We look for an ionisation energy of 4.95 eV, within 0.06 eV, among 11 films with (11-20) faces. The candidates are calculated one after the other with PBE+D3, run in SIESTA. A different method, PBEsol, was used to relax the structures first. We start from values found in earlier calculations. The following table gives the band gap for each candidate.

```
candidate          crystal structure    film  band gap (eV)
AlBN2(11-20)                     R3m   8.5 Å            2.4
NaLaO2(11-20)                   R-3m   5.5 Å            2.0
Mg2Cd2HgS5(11-20)                R3m   8.2 Å            2.1
AlGa2AsP2(11-20)                P3m1   3.9 Å            1.9
AlGaInSb3(11-20)                P3m1   8.9 Å            0.8
Zn5Se2S3(11-20)                  R3m   3.9 Å            3.4
ZnCd3Se2S2(11-20)                R3m  10.3 Å            1.8
Hg2TeSe(11-20)                   R3m   6.7 Å            1.1
ZnHgO2(11-20)                   P3m1   5.0 Å            1.6
SrClF(11-20)                P6_3/mmc   4.1 Å            5.9
InAlN2(11-20)                   P3m1   9.9 Å            1.1
```

A trend from earlier results guides the choice. Among films with (11-20) faces, those whose band gap is larger mostly have an ionisation energy that is higher.

We start the search with ZnCd3Se2S2(11-20) and obtain 5.82 eV.

Too high. To bring the value down, we move to a smaller band gap. The next candidate is AlGaInSb3(11-20) with 0.8 eV, and it gives 4.53 eV.

The result falls short of the target. So we look for a larger band gap and take ZnHgO2(11-20), with 1.6 eV. Its result is 5.75 eV.

The value is above the target. We therefore choose Hg2TeSe(11-20), which has a smaller band gap of 1.1 eV, and obtain 4.96 eV.

This is within the tolerance of the target, so this crystal is the one we were looking for.